**A search over biaxial strain in the (0001) plane for a chosen mean nearest-neighbour distance of Mg2CdAsP (P3m1)**

The aim was to find the biaxial strain in the (0001) plane at which the mean nearest-neighbour distance of Mg2CdAsP (P3m1) reached 2.6638 Å, within 0.0030 Å. This was done with PBE calculations in GPAW. Runs could be performed only at -1.2, 0, +1.2 and +2.4 %.

The first run, at 0 %, gave 2.6823 Å.

Because stretching a crystal usually moves its atoms apart, and the value obtained so far was too high, the appropriate next setting was -1.2 %. It gave 2.6629 Å.

The search was therefore finished, having reached 2.6638 Å within the tolerance.